Sought: the biaxial strain in the (001) plane at which Zr2HfNbN4 (Cmmm) has a mean nearest-neighbour distance of 2.247 Å, within 0.001 Å. Calculated with PET-OMAD-S in UPET. The settings open to calculation are 0, +0.75, +1.5 and +2.25 %, and no others.

The first run, at 0 %, gives 2.235 Å.

The current value is too low. It is known that stretching a crystal usually moves its atoms apart. The next setting is therefore +1.5 %, giving 2.246 Å. The result is within the tolerance, and the search stops.